Using VASP with SOGGA, we search for the biaxial strain in the (110) plane at which the density of BaTiO3 (P4mm) comes to 6.172 g/cm³ within 0.010 g/cm³. The calculations are limited to a fixed set of settings, namely -2.4, -1.6, -0.8 and 0 %.

We start at −2.4 %, which gives 6.391 g/cm³.

So far the value is too high. Since stretching a crystal usually lowers its density, the next run moves to the side that this points to, with −0.8 %, and gives 6.244 g/cm³.

From a linear estimate based on the last two runs, the target lies at about −0.02 %. Running at 0 %, the nearest available setting, yields 6.174 g/cm³.

This is close enough to the target of 6.172 g/cm³, within the tolerance, and the search ends after three runs.